To see where the maximum zone-centre phonon frequency without LO shift of ScN (rock salt) comes to 333.8 cm⁻¹ within 2.0 cm⁻¹, I varied the biaxial strain in the (111) plane and calculated each case with PET-MAD-S 1.6 in UPET. I can't choose the setting freely. The runs can be done at 0, +1, +2 and +3 % and at no other values.

Starting at +1 %, I got a value of 348.6 cm⁻¹. That is too high, and from one run I couldn't tell which way to go, so I tried +2 % next. It gave 333.0 cm⁻¹. Close enough to the target, so I stopped here. Interpolating between the runs, exactly 333.8 cm⁻¹ would be reached at about +1.95 %.